The aim is to find the pressure at which Al2GaInO6 (R3) has a minimum direct gap of 3.23 eV, within 0.01 eV. The runs use WC in SIESTA 5.4.2. Calculations are available only at 0, 2.5, 5 and 7.5 GPa.

At 0 GPa, the first result is 3.13 eV.

A result that is too low at an extreme setting leaves settings on one side only. The search therefore continued with 2.5 GPa. This run gave 3.23 eV. The result lies within the tolerance. No further runs were needed.